# Which biaxial strain in the (001) plane gives HfNb2Pb3O9 (Cmmm) the right density

The question here is at which biaxial strain in the (001) plane the density of HfNb2Pb3O9 (Cmmm) reaches 8.96 g/cm³, within 0.01 g/cm³. We'll answer it with PET-OMat-S calculations in UPET. Keep in mind that the choices are -1, -0.5, 0, +0.5 and +1 %. We can't do a run at any other setting.

Our first run is at 0 %, and it comes out at 8.90 g/cm³. The value so far is too low, and we know that stretching a crystal usually lowers its density. That points us to -1 %, which gives 9.02 g/cm³. A linear estimate based on the last two runs says about -0.50 %. The nearest setting we have is -0.5 %, giving 8.96 g/cm³. This result meets the target within the tolerance, and with three runs made, we're finished.

For reference, this is the full list of runs, kept in the order we ran them.

```
strain (%),density (g/cm³)
0,8.90
-1,9.02
-0.5,8.96
```